Which of 12 films with (11-20) faces has a surface energy of 0.473 J/m², within 0.070 J/m²? The surface energy is calculated with PBEsol in GPAW, one candidate at a time. The mean nearest-neighbour distance of every candidate is known from previous calculations. Here they are.

```
candidate          crystal structure   film  mean nearest-neighbour distance (Å)
Al3AsN2(11-20)                  P3m1  9.8 Å                                1.968
MoSiC2(11-20)                    R3m  7.7 Å                                1.885
Cd2SnTeSe2(11-20)               P3m1  4.2 Å                                2.631
AlNi(11-20)                     R-3m  6.8 Å                                2.434
Ba2PCl(11-20)                   R-3m  6.9 Å                                3.082
Zn2SeS(11-20)                   P3m1  3.9 Å                                2.274
AlB2Sb2As(11-20)                P3m1  7.6 Å                                2.197
NbSiGeC(11-20)                  P3m1  3.7 Å                                2.046
AlInSbAs(11-20)                 P3m1  4.3 Å                                2.511
Si2Ge2SnC(11-20)                P3m1  7.6 Å                                2.175
Ge2SnS3(11-20)                  P3m1  5.8 Å                                2.405
TiSiC2(11-20)                    R3m  9.5 Å                                1.891
```

The choice of candidates draws on a trend seen in films with (11-20) faces. There, a larger mean nearest-neighbour distance mostly goes with a lower surface energy.

Starting with Al3AsN2(11-20), we get 0.546 J/m². That is too high, so the next candidate should have a larger mean nearest-neighbour distance. The choice is Si2Ge2SnC(11-20), whose mean nearest-neighbour distance is 2.175 Å. It gives 1.152 J/m². With Si2Ge2SnC(11-20), the value went the wrong way. The mean nearest-neighbour distance clearly does not tell the whole story. We continue. Being too high, the result leads to AlInSbAs(11-20), a candidate with a larger mean nearest-neighbour distance of 2.511 Å. Its calculation gives 0.474 J/m². That result is close enough to the target of 0.473 J/m². The search ends with this crystal.